This search looked for a crystal among 9 crystals with the cubic perovskite structure whose band gap was 3.215 eV to within 0.100 eV. Each candidate was calculated separately with GLLB-SC in GPAW. Structural relaxation had been done earlier with PBE, and those structures were used as input. Each candidate is listed below with its mean atomic mass, which was known before the search.

| candidate | mean atomic mass (u) |
|---|---|
| SrHfO3 | 63 |
| CsCdF3 | 60 |
| CsPbF3 | 79 |
| SnPbO3 | 75 |
| CsPbCl3 | 89 |
| CsPbBr3 | 116 |
| CsPbI3 | 144 |
| SrTiO3 | 37 |
| CaTiO3 | 27 |

For crystals with the cubic perovskite structure, earlier results indicated that band gap mostly fell as mean atomic mass rose, with a higher mean atomic mass giving a smaller band gap. Candidates were chosen accordingly.

For the first candidate, CsPbI3, the calculated band gap was 2.568 eV. To bring the value up toward the target, CsPbBr3 was taken next for its lower mean atomic mass of 116 u. The result was 3.167 eV. This crystal was within the tolerance of the target, and the search ended after two runs.